**Ir (fcc): setting the basal-plane product of resistivity and mean free path by changing the biaxial strain in the (001) plane**

For Ir (fcc), the biaxial strain in the (001) plane is changed until the basal-plane product of resistivity and mean free path is 3.727 ×10⁻¹⁶ Ω m², within 0.006 ×10⁻¹⁶ Ω m². All runs are done with r2SCAN in the unnamed code. Only the values -3, -1.5, +1.5 and +3 % can be sampled in the calculations.

We start at +1.5 %. The result is 3.715 ×10⁻¹⁶ Ω m². The value is too low. With one run, the direction is not yet known. A second run at +3 % gives 3.662 ×10⁻¹⁶ Ω m². That step went the wrong way. Turning back, the run at -3 % gives 3.786 ×10⁻¹⁶ Ω m². The last two runs, joined by a straight line, point to about -0.1 %. At -1.5 %, the nearest available setting, the result is 3.746 ×10⁻¹⁶ Ω m². The search stops here with no result within the tolerance. The neighbouring settings -1.5 % and +1.5 % bracket the target of 3.727 ×10⁻¹⁶ Ω m². The closer one is +1.5 %, at 3.715 ×10⁻¹⁶ Ω m². A linear estimate between them puts the target at about +0.3 %.

The following table gives all runs above, in the sequence in which they were made.

| strain (%) | basal-plane product of resistivity and mean free path (×10⁻¹⁶ Ω m²) |
|---|---|
| 1.5 | 3.715 |
| 3 | 3.662 |
| -3 | 3.786 |
| -1.5 | 3.746 |